The aim is to find the biaxial strain in its plane at which the mean nearest-neighbour distance of Pt3SeS5 (single layer) reaches 2.406 Å within 0.001 Å. Each run uses rSCAN in VASP. Only the settings 0, +0.75, +1.5 and +2.25 % are available for calculation.

Starting at 0 %, the result is 2.400 Å. The search has so far given a value that is too low. We used the fact that stretching a crystal usually moves its atoms apart to choose the next setting. That setting is +0.75 %. The result is 2.406 Å. This result matches the target of 2.406 Å within the tolerance. The search ends here, after two runs.